At which pressure would the electronic permittivity of Cs4ZnCl6 (Im-3m) come to 2.607, within 0.020? We answered this with PBEsol runs in VASP. The available runs covered 0, 1.5, 3 and 4.5 GPa and no other settings.

At 0 GPa, the first result was 2.442. With the first run at one end of the range and its value too low, the remaining settings all lay on one side. We ran 3 GPa next and obtained 2.731. Following a straight line through the previous two runs to about 1.7 GPa, we ran at the nearest setting, 1.5 GPa, and obtained 2.602. It was within the tolerance, so the search stopped there.